The task is to find which of 14 crystals of space group P4/mmm has a density of states near the Fermi level of 0.473 states/eV per atom, within 0.030 states/eV per atom. The density of states near the Fermi level is calculated for one candidate at a time with r2SCAN in the unnamed plane-wave code.

The following table gives the known mean atomic mass of each candidate.

| candidate | mean atomic mass (u) |
|---|---|
| Sr2NbBiO6 | 57 |
| NiCu2Pt | 95 |
| Ta3Al5 | 85 |
| NbAl5Co4 | 46 |
| Ga3Co2Ir | 87 |
| K2IrMoO6 | 46 |
| Al3NiAg2 | 59 |
| Zr3AlIn2 | 88 |
| ZrAlCN | 36 |
| KSrNb2O6 | 41 |
| Al3Mo | 44 |
| CuPt | 129 |
| AlCuRh2 | 74 |
| Sc3AlCu2 | 48 |

Earlier results for crystals of space group P4/mmm show that those with a higher mean atomic mass mostly have a higher density of states near the Fermi level. This trend guides the choice of candidates here.

Starting with AlCuRh2, the result was 0.951 states/eV per atom. The value lies above the target. The next calculation was for ZrAlCN, which has a lower mean atomic mass (36 u), and the result was 0.225 states/eV per atom. The straight line through the two latest results met the target at a mean atomic mass of about 49 u, and Sc3AlCu2, at 48 u, was the nearest candidate left. It gave 0.594 states/eV per atom. Drawing a straight line through the previous two results pointed to a mean atomic mass of about 44 u. Among those left, Al3Mo (44 u) was closest. Its result was 0.441 states/eV per atom. As the value is too low, the search moved to a higher mean atomic mass, choosing NbAl5Co4 (46 u). The calculation gave 0.471 states/eV per atom. The result matches the target of 0.473 states/eV per atom, so this is the crystal that was looked for. The search took five runs.